## Protocol: selecting one of the aluminium-doped crystals by its substitution energy

Which of 13 aluminium-doped crystals has a substitution energy of −0.8 eV, within 0.1 eV? I calculate the substitution energy candidate by candidate with r2SCAN in VASP.

The table below lists the change in volume per atom of each candidate, taken from earlier calculations.

| candidate | crystal structure | defect | change in volume (%) |
|---|---|---|---|
| CdHgS2 | R3m | Al-doped, cell of 28 atoms | −0.96 |
| GaCuSe2 | I-42d | Al-doped, cell of 32 atoms | −0.12 |
| Si3Sn | P-4m2 | Al-doped, cell of 32 atoms | −1.11 |
| GaIn3As4 | R3m | Al-doped, cell of 32 atoms | 0.09 |
| Si7Sn | Amm2 | Al-doped, cell of 32 atoms | −1.17 |
| LaIrSi3 | I4mm | Al-doped, cell of 25 atoms | 0.69 |
| Si2Ge3C | P3m1 | Al-doped, cell of 24 atoms | 0.26 |
| FeCo2Si | Heusler | Al-doped, cell of 32 atoms | 1.41 |
| Si4GeC3 | Pmm2 | Al-doped, cell of 32 atoms | −0.03 |
| MgGeP2 | I-42d | Al-doped, cell of 32 atoms | 0.19 |
| SiGe | P6_3mc | Al-doped, cell of 32 atoms | 0.79 |
| Si5Pb | P3m1 | Al-doped, cell of 24 atoms | −2.47 |
| Ti3Ga | P6_3/mmc | Al-doped, cell of 24 atoms | 0.40 |

Earlier results for aluminium-doped crystals show that those with a larger change in volume per atom mostly have a higher substitution energy. I use this to guide the choice of the next candidate.

1. The first candidate is Al-doped GaIn3As4, which gives −0.4 eV.
2. Since the result exceeds the target, I choose Al-doped GaCuSe2, with a smaller change in volume per atom of −0.12 %. It yields −0.7 eV.

This is the crystal sought. The search is complete.